Finding the biaxial strain in the (110) plane at which Mn6PtRuN2 (P4/mmm) reaches a target volume per atom

At what biaxial strain in the (110) plane is the volume per atom of Mn6PtRuN2 (P4/mmm) 11.598 Å³, to within 0.040 Å³? We find out with SevenNet-0 calculations in SevenNet. Runs are possible only at -2, -1, 0, +1 and +2 %.

At −1 %, the first result is 11.204 Å³. The value so far is too low. Since stretching a crystal usually gives it more volume, the next run uses 0 %. It gives 11.481 Å³. The change points the right way but falls short. We continue to +1 % and get 11.623 Å³. With this result inside the tolerance, the search ends. It takes three runs in all. Between the runs, an interpolation puts exactly 11.598 Å³ at about +0.82 %.